For SiSn (I-4m2), the goal is a Fermi velocity of 13.004 ×10⁵ m/s, with a tolerance of 0.020 ×10⁵ m/s. The setting to vary is the pressure, and each run is a PBEsol calculation in GPAW. The available runs cover 0, 1.5, 3 and 6 GPa and nothing in between.

The first run, at 0 GPa, gives 12.553 ×10⁵ m/s. The search began at one boundary of the settings, where the value proved too low. Moving to the only side left, it tries 1.5 GPa and finds 12.685 ×10⁵ m/s.

A straight line through the last two runs reaches the target at about 5.1 GPa. The nearest available setting is 6 GPa, which gives 13.016 ×10⁵ m/s. This lies close enough to the target to end the search.